HgSe (zinc blende): solving for the share of Se replaced by S at a wanted lattice parameter a

Question: at what share of Se replaced by S does the lattice parameter a of HgSe (zinc blende) reach 6.1630 Å, within 0.0100 Å? I answered this with PET-MAD-S 1.6 calculations in UPET 0.3.1. The setting can only take the values 0, 25, 50, 75 and 100 %.

A first run at 50 % yields 6.0679 Å. Too low. With a single point the direction is unknown, so a second run at 75 %: 6.0016 Å. A straight line through the last two runs hits the target at about 14 %. The nearest available setting is 25 %, which gives 6.1342 Å. Right direction, too short. Going further, to 0 %, gives 6.2007 Å. The target of 6.1630 Å falls between the results for 0 % and 25 %, which are adjacent settings, and both miss it by more than the tolerance. Best available: 25 %, giving 6.1342 Å. A straight line between the two reaches the target near 14 %.